The question is which of 14 crystals that contain tantalum has a formation energy equal to 0.120 eV/atom to within 0.030 eV/atom. Candidates are calculated one after another with r2SCAN, using the unnamed code. Earlier calculations give the following values of volume per atom for the candidates.

```
candidate          volume per atom (Å³)
TaNb2P3 (Immm)                    16.26
TaWSi4 (P4/mmm)                   13.92
Ta2Re3 (R-3m)                     15.91
Ta2GaMo (Heusler)                 16.52
Hf6Ta (I4/mmm)                    21.82
TiTaC (P3m1)                      13.41
TaNbW2 (Cmm2)                     16.82
Ta3Al4C6 (R-3m)                   11.18
ZrTaV4 (F-43m)                    15.63
TaRuGe (P4/nmm)                   15.91
TaPd5 (C2/m)                      15.12
TaCo2Ru (P4/mmm)                  12.68
Ta2V2C3N (Fmm2)                   10.24
TaPt2Mo5 (P-4m2)                  15.80
```

Earlier results for crystals that contain tantalum show that those with a larger volume per atom mostly have a higher formation energy. This guides the choice of candidates.

Candidate 1: TaRuGe. Calculated formation energy: −0.325 eV/atom. Below target. Selecting a larger volume per atom: Hf6Ta, volume per atom 21.82 Å³, result 0.135 eV/atom. The search is complete: the crystal sought has been identified after two runs.